# Finding the biaxial strain in the (100) plane that gives CoSO4 (Cmcm) a target in-plane stress

At what biaxial strain in the (100) plane does CoSO4 (Cmcm) reach an in-plane stress of -3.117 GPa, to within 0.300 GPa? To find out, we run r2SCAN calculations in VASP 6.6.1 at several settings. The settings available for a run are -2.4, -1.2, +1.2 and +2.4 %, and nothing in between.

We start at -1.2 % and get -1.495 GPa. So far the value is too high, and more stretching needs more tensile stress. That points to -2.4 % as the next setting, and it gives -3.087 GPa. The result falls within the tolerance, which completes the search.